### Selecting by band gap among crystals that contain scandium

The task is to identify, from 14 crystals that contain scandium, a crystal whose band gap equals 1.72 eV within 0.20 eV. I proceed candidate by candidate, calculating the band gap with r2SCAN in VASP 6.6.1. For each candidate I already have the mean nearest-neighbour distance from previous calculations, which the following table lists.

| candidate | mean nearest-neighbour distance (Å) |
|---|---|
| ScTaSn2O6 (Fm-3m) | 2.1677 |
| ScHfV2W2 (Imm2) | 2.7764 |
| ScAg (CsCl type) | 2.9620 |
| Y2ScAlO6 (P-6m2) | 2.0138 |
| ScTi7 (P-6m2) | 2.8935 |
| YSc2GaN4 (Cmmm) | 2.2307 |
| Sc2AlIn3N6 (Pm) | 2.2156 |
| KScO2 (R-3m) | 2.2942 |
| ScTaO4 (P2/c) | 1.9574 |
| BaSc2ZrO6 (P4/mmm) | 2.1460 |
| ScSbO4 (Cmmm) | 1.9963 |
| Sc5Ga3 (P6_3/mcm) | 2.8305 |
| Sc3GaN4 (P-43m) | 2.0413 |
| Sc2AlGaN4 (P3m1) | 1.9789 |

My choice is guided by earlier results for crystals that contain scandium, in which those with a larger mean nearest-neighbour distance mostly show a smaller band gap.

1. The search starts with ScSbO4. Its band gap is 2.25 eV.
2. The result is above the target. Moving to a larger mean nearest-neighbour distance, I took BaSc2ZrO6, at 2.1460 Å, which gives 1.61 eV.

That matches the target of 1.72 eV, and the search among the crystals is complete.